Suppose we need Sc3GaO6 (R3) with a minimum direct gap of 4.430 eV, within 0.005 eV. Which biaxial strain in the (0001) plane achieves this? Calculations with PBEsol in Quantum ESPRESSO will tell. Calculations are available only at the following settings: -0.5, 0, +0.5 and +1 %.

At +0.5 %, the first result is 4.396 eV.

So far the value is below the target. A second point at 0 % gives 4.427 eV. That value lies close enough to the target of 4.430 eV, and the search stops after two runs.